Target: band gap of 1.4 eV (tolerance 0.1 eV). Candidates: 10 crystals of space group I-42m. Method: AM05, VASP, one candidate per run.

Earlier calculations give the following volume per atom for each candidate.

```
candidate   volume per atom (Å³)
Mg2AlCuSe4                23.841
Zn2InCuS4                 20.142
LaLuAl2O6                 10.275
CaZr2PbO6                 13.487
Zn2GaCuTe4                27.615
Zn2GaCuS4                 18.882
Zn2AlCuS4                 18.785
CdCu2GeSe4                22.927
Cu2HgSnS4                 21.050
In2HgTe4                  35.206
```

In earlier results for crystals of space group I-42m, volume per atom and band gap mostly move in opposite directions: a larger volume per atom means a smaller band gap. This informs which candidate is tried.

1. First calculated: CaZr2PbO6, with a band gap of 3.3 eV.
2. This is too high, so a crystal with a larger volume per atom is next: Mg2AlCuSe4, with 23.841 Å³. It gives 1.4 eV.

This crystal is the one that was looked for.